Identifying a crystal with a prescribed electronic permittivity among crystals that contain sulfur

To find a crystal among 11 crystals that contain sulfur whose electronic permittivity equals 3.2 within 0.1, we calculated the electronic permittivity candidate by candidate using LDA in Quantum ESPRESSO.

Values of the band gap for all candidates are available from earlier calculations and are listed below.

```
candidate     structure  band gap (eV)
CdZnS2            P-4m2            1.3
ZnS         zinc blende            2.1
Ga2S3              Imm2            1.4
Ag3AuS2             R32            0.9
Zn2SeS             P3m1            1.5
K3NaS2            Fd-3m            1.7
K2S        antifluorite            2.3
MgS           rock salt            2.6
Mg3SeS2           P-3m1            1.9
SrS           rock salt            2.1
Al2CS              P3m1            1.5
```

Since earlier results for crystals that contain sulfur show that a lower electronic permittivity is mostly found where the band gap is larger, the search was directed accordingly.

The first candidate, Ag3AuS2, gives an electronic permittivity of 10.2. This is above the target, so we turned to a crystal with a larger band gap, namely K2S (2.3 eV), which gives 3.2. This crystal is therefore the one sought, and the search ended after two runs.